**Which of the crystals of space group P3_121 that contain oxygen has the formation energy we want?**

I look among 11 crystals of space group P3_121 that contain oxygen for one with a formation energy of -1.1422 eV/atom, within 0.0600 eV/atom. Each candidate is calculated separately with PBE in Quantum ESPRESSO. Below is the mean atomic mass of all candidates, known before the search.

\begin{tabular}{lr}
\hline
candidate & mean atomic mass (u) \\
\hline
BaZnO2 & 59 \\
AlBiO4 & 50 \\
SnO2 & 50 \\
SiO2 & 20 \\
VO2 & 28 \\
AlAsO4 & 28 \\
GaPO4 & 27 \\
ZrO2 & 41 \\
ZnPbO2 & 76 \\
GaAsO4 & 35 \\
AlPO4 & 20 \\
\hline
\end{tabular}

For crystals of space group P3_121 that contain oxygen, a higher mean atomic mass has mostly gone with a higher formation energy in earlier results, and this guides my choice.

Starting with AlBiO4, I find -1.4803 eV/atom. Since the value is too low, I move to BaZnO2, whose mean atomic mass is higher at 59 u. The result is -2.0174 eV/atom. The result for BaZnO2 moved away from the target, against the rule of thumb, so mean atomic mass is not all that counts. I continue the search. I need a higher value, so I go to a crystal with a higher mean atomic mass. For ZnPbO2, with 76 u, I get -1.1235 eV/atom. This is the crystal I was after, which ends the search.